The question: at which biaxial strain in the (0001) plane does the mean nearest-neighbour distance of HgCdTe2 (P3m1) reach 2.787 Å, within 0.002 Å? We answer it with PBEsol calculations in GPAW 26.7.0. Runs are possible only at -2, -1, 0, +1 and +2 %.

First run: -1 %. Result: 2.798 Å.
The value so far is too high. Since stretching a crystal usually moves its atoms apart, the next setting is -2 %. It gives 2.786 Å.
That is close enough to 2.787 Å. We stop here.
To hit 2.787 Å exactly, the setting would be about -1.92 %. This is an interpolation between the runs.